Goal of this workflow: an effective hole mass of 0.15 mₑ (within 0.01 mₑ) for CsAu (CsCl type), reached by adjusting the pressure. Each run is an r2SCAN calculation in VASP 6.6.1. The set of settings that can be run is fixed to 0, 1, 2 and 4 GPa.

To begin, we calculate at 0 GPa. The result is 0.21 mₑ. With the first run at the end of the range already too high, every remaining candidate lies on one side. The workflow picks 2 GPa and obtains 0.15 mₑ. This meets the target within the tolerance. The search took two runs in total.